Here we look for a biaxial strain in the (001) plane that brings the density of CoCu2Ag (C2/m) to 8.98 g/cm³. The tolerance is 0.01 g/cm³. The runs use PBE in GPAW 26.7.0. Keep the available settings in mind. They are 0, +1, +2 and +3 %, and nothing in between.

Our first setting is 0 %. It gives 9.16 g/cm³. With the value too high, we look to what we know: stretching a crystal usually lowers its density. This points to +2 %, which gives 9.04 g/cm³. A straight line through the last two points meets the target at roughly +3.0 %. So we try +3 % next. The result is 8.98 g/cm³. This is close enough to the target of 8.98 g/cm³, and we stop after three runs.